For Ca3SbN (Pm-3m), we want a volume per atom of 25.52 Å³ (within 0.20 Å³) and ask which share of Ca replaced by Sr gives it. Calculations with PBEsol in VASP were used to find out. The calculations could be done at 0, 33.3, 66.7 and 100 % only.

The first run, at 0 %, gives 22.27 Å³. The value from the first run, at the extreme setting, was too low. With only one direction left to go, we moved on to 66.7 %. This run gave 25.60 Å³. That lies within the tolerance of the target, so no more runs are needed. An interpolation between the runs puts the exact value of 25.52 Å³ at about 65.1 %.